At what strain along [100] under uniaxial stress is the uniaxial stress of TaNbCo6 (P4/mmm) equal to -2.60 GPa, within 0.60 GPa? PBEsol calculations in VASP 6.6.1 give the answer. The search is limited to -2, -1, +1 and +2 %, as runs at other settings are not possible.

At +1 % the result is 2.86 GPa. The current value is too high. It is known that more stretching needs more tensile stress. This points to -2 %, and the run there gives -5.70 GPa. The last two results, joined by a straight line, hit the target at about -0.9 %. A run at -1 %, the nearest setting, gives -2.87 GPa. Close enough to the target. Search finished after three runs.